The goal here is to find the thickness of a film with (110) faces at which BeSe (zinc blende) has an ionisation energy of 6.65 eV, within 0.02 eV. We answer this with r2SCAN, using VASP. The set of allowed settings is limited to 3.6, 5.4, 7.3 and 9.1 Å.

A first calculation at 7.3 Å yields 6.34 eV. The result lies too low. One point alone does not show the trend, so we add a run at 3.6 Å, which yields 6.64 eV. With this result close enough to 6.65 eV, the search ends after two runs.